**Among crystals of two elements, one with the right maximum zone-centre phonon frequency without LO shift**

The search covers 10 crystals of two elements, looking for one with a maximum zone-centre phonon frequency without LO shift of 76.62 cm⁻¹, within 10.00 cm⁻¹. Each candidate is calculated separately with MACE-MPA-0 in MACE. The table shows the mean nearest-neighbour distance for every candidate, taken from earlier calculations.

| candidate | mean nearest-neighbour distance (Å) |
|---|---|
| FeCu (I4_1/amd) | 2.5533 |
| Si3Ge (C2) | 2.3705 |
| Hf3Pt (Pm-3n) | 2.7796 |
| LaNd (R-3m) | 3.7124 |
| Cu5Ag (P4/mmm) | 2.5685 |
| Ge5Sn (P-62m) | 2.5123 |
| Be2Sn (antifluorite) | 2.4815 |
| ZrS (NiAs type) | 2.6365 |
| Fe3Ni2 (C2/m) | 2.4896 |
| CsBr (rock salt) | 3.6691 |

A pattern from earlier results for crystals of two elements helps here: those whose mean nearest-neighbour distance is larger mostly have a maximum zone-centre phonon frequency without LO shift that is lower.

The search starts with FeCu, whose maximum zone-centre phonon frequency without LO shift turns out to be 209.49 cm⁻¹. The result lies above the target. We move to a crystal with a larger mean nearest-neighbour distance, Hf3Pt (2.7796 Å), and get 134.24 cm⁻¹. The result is too high. Aiming lower, we pick a candidate with a larger mean nearest-neighbour distance, namely CsBr with 3.6691 Å, and obtain 72.40 cm⁻¹. The value lies within the tolerance, which makes this crystal the answer to the search.